Using FLEUR MaX-R8.1 with PBE, we searched for the share of In replaced by Sc that brought the band gap of In2O3 (R-3c) to 1.597 eV, within a tolerance of 0.200 eV. Only the settings 0, 25, 50, 75 and 100 % were available for the calculations.

The starting point was 75 %, with a result of 3.856 eV.
The result exceeded the target. Since one run could not indicate the direction, a further run followed at 100 %, which gave 4.172 eV.
Reversing the direction of the last step, a run at 50 % gave 2.721 eV.
A linear estimate from the last two runs placed the target near 11 %. The run at 0 %, the closest available setting, yielded 0.963 eV.
Drawing a straight line through the last two points gave an estimate of about 18 %. The nearest available setting was 25 %, which gave 2.019 eV.
No available setting met the target. The target of 1.597 eV lay between the results for 0 % and 25 %, which are neighbouring settings, but neither result fell within the tolerance. The closest was 25 %, with 2.019 eV. Linear interpolation between the two results placed the target at about 15 %.

The runs described above were made in the order shown below.

```
share replaced (%)  band gap (eV)
75                          3.856
100                         4.172
50                          2.721
0                           0.963
25                          2.019
```